Matching a desired effective electron mass within a set of crystals that contain lithium

Here we search 12 crystals that contain lithium for one with an effective electron mass of 0.83 mₑ, accepting a deviation of 0.04 mₑ. The calculations, made one candidate at a time, use r2SCAN in VASP. It should be mentioned that the crystal structures were taken from an earlier relaxation with PBEsol.

For each candidate, the minimum direct gap is known from earlier calculations and is shown below.

\begin{tabular}{lrr}
\hline
candidate & structure & minimum direct gap (eV) \\
\hline
NaLiNb2O6 & R3 & 3.58 \\
Na2LiS3 & Amm2 & 1.96 \\
LiSbSeO & R3m & 2.17 \\
Li5PO & F-43m & 1.28 \\
Li5AsO & F-43m & 0.98 \\
LiZr2SbO6 & C2/m & 2.76 \\
K2Li8NbSbO10 & P1 & 4.27 \\
LiIn5Te8 & C2 & 0.86 \\
Li2TiWO6 & P4/m & 2.23 \\
NaLiCl2 & P4/mmm & 6.50 \\
Li3AsO4 & I4/mmm & 2.57 \\
LiHgPO4 & Pnma & 2.09 \\
\hline
\end{tabular}

It helps to know a trend seen in earlier results for crystals that contain lithium: a larger minimum direct gap usually comes with a larger effective electron mass. We rely on this trend when picking candidates.

1. Our starting candidate is NaLiNb2O6, whose effective electron mass is found to be 1.20 mₑ.
2. The result lies above the target. We therefore turn to LiHgPO4, which has a smaller minimum direct gap of 2.09 eV, and obtain 0.43 mₑ.
3. If we draw a straight line through the last two results, we expect the target near a minimum direct gap of 2.86 eV. The closest remaining crystal is LiZr2SbO6 (2.76 eV), which yields 0.80 mₑ.

With this result we have found the crystal we were looking for, and no further candidates need to be examined.